## Screening of crystals that contain boron for a prescribed effective hole mass

Target: effective hole mass of 0.82 mₑ, tolerance 0.06 mₑ. Candidates: 13 crystals that contain boron. Method: SCAN. Program: VASP 6.6.1. Calculations are made one candidate at a time.

Earlier calculations give the following values of band gap for the candidates.

| candidate | structure | band gap (eV) |
|---|---|---|
| GaBN2 | R3m | 3.340 |
| Al2BN3 | P3m1 | 4.984 |
| AlB3N4 | P-4m2 | 3.900 |
| RbZn2BCl2O3 | R32 | 4.305 |
| In5BN6 | P31m | 0.376 |
| BAs | zinc blende | 1.414 |
| Al2BP3 | P3m1 | 1.345 |
| B5As4P | R3m | 1.337 |
| ScBO3 | R-3c | 4.852 |
| BP | wurtzite | 1.229 |
| Al2BAsP2 | I-4m2 | 1.016 |
| B5SbAs4 | R3m | 0.805 |
| B5As2P3 | R3m | 1.244 |

For crystals that contain boron, earlier results indicate that band gap and effective hole mass mostly rise together: a larger band gap goes with a larger effective hole mass. This relation is used to select candidates.

Run 1, BAs: 0.23 mₑ. The value is too low. GaBN2, with its larger band gap of 3.340 eV, is calculated next and yields 0.56 mₑ. The two most recent results, on a straight line, reach the target at a band gap of approximately 4.857 eV. Calculated next: ScBO3 (4.852 eV), with 1.73 mₑ. Joining the last two results by a straight line gives a band gap of about 3.676 eV for the target. The closest candidate left is AlB3N4, at 3.900 eV, which yields 0.83 mₑ. This crystal is the one sought, and the search ends.